Among 11 crystals of space group Ia-3, a crystal with a formation energy of -0.74 eV/atom, within 0.10 eV/atom, is sought. Candidates are calculated one after the other with MACE-MPA-0 in MACE 0.3.16.

Below, the candidates are listed together with their volume per atom, known from earlier calculations.

| candidate | volume per atom (Å³) |
|---|---|
| La2O3 | 18.5 |
| Zn3As2 | 21.4 |
| Ga2O3 | 10.3 |
| In2O3 | 13.7 |
| Hg3P2 | 25.4 |
| Mg3P2 | 21.6 |
| Zn3P2 | 18.9 |
| In2S3 | 23.5 |
| Y2O3 | 15.3 |
| In2Se3 | 27.5 |
| Mg3As2 | 24.2 |

In choosing candidates, use is made of earlier results for crystals of space group Ia-3, in which a higher formation energy was mostly found where the volume per atom was larger.

A first calculation was made for In2Se3, giving -0.45 eV/atom. That is too high, so the next candidate should have a smaller volume per atom: Hg3P2, with a volume per atom of 25.4 Å³. It gives 0.25 eV/atom. Contrary to the rule of thumb, Hg3P2 gave a value further from the target, which shows that the volume per atom does not decide the matter alone. The search was then continued. Since the result was too high, Mg3P2 was chosen next for its smaller volume per atom of 21.6 Å³. A value of -0.68 eV/atom was obtained. This crystal is therefore taken to be the one sought, and the search is concluded after three runs.